At which biaxial strain in the (110) plane does the in-plane stress of Nb3Ge (Pm-3n) come to 3.097 GPa, within 0.500 GPa? The question is addressed by calculations with r2SCAN, carried out in VASP 6.6.1. Calculations are available only at -2, -1, +1 and +2 %, so the question can be answered only for these settings.

For the first run, at +2 %, the value obtained is 4.458 GPa. It is known that more stretching needs more tensile stress. With the current value too high, the search therefore continues at +1 %, where the result is 2.176 GPa. The target 3.097 GPa falls between the results for +1 % and +2 %, which are adjacent settings. Both miss the tolerance. Closest: +1 %, at 2.176 GPa. A straight line between the two results crosses the target near +1.4 %.